**Which biaxial strain in the (001) plane brings ZrO2 (P4_2/nmc) to the wanted volume per atom**

Here is how I looked for the biaxial strain in the (001) plane that brings the volume per atom of ZrO2 (P4_2/nmc) to 11.64 Å³, within 0.03 Å³. All runs used rVV10 in Quantum ESPRESSO. For the setting itself, the options are limited to 0, +1, +2 and +3 %.

First I tried +1 % and got 11.84 Å³. With the current value too high, and given that stretching a crystal usually gives it more volume, the sensible next step was 0 %. It produced 11.66 Å³. This lands close enough to the target of 11.64 Å³, and the search ended after two runs.